Finding the strain along [001] under uniaxial stress at which Si (diamond) has the mean nearest-neighbour distance we want

Which strain along [001] under uniaxial stress brings the mean nearest-neighbour distance of Si (diamond) to 2.357 Å? We accept anything within 0.001 Å. To find out, we run PET-OMat-S in UPET 0.3.1. Nothing between the listed points is computed. The available settings are -3, -1.5, 0, +1.5 and +3 %.

The first run is at 0 %. It gives 2.367 Å. The value came out too high. What we know is that stretching a crystal usually moves its atoms apart. So −1.5 % is the sensible next step. It gives 2.362 Å. From a straight line through the last two runs, the target sits at roughly −3.0 %. Running at −3 %, the closest option, gives 2.357 Å. That is close enough to the target. The search took three runs.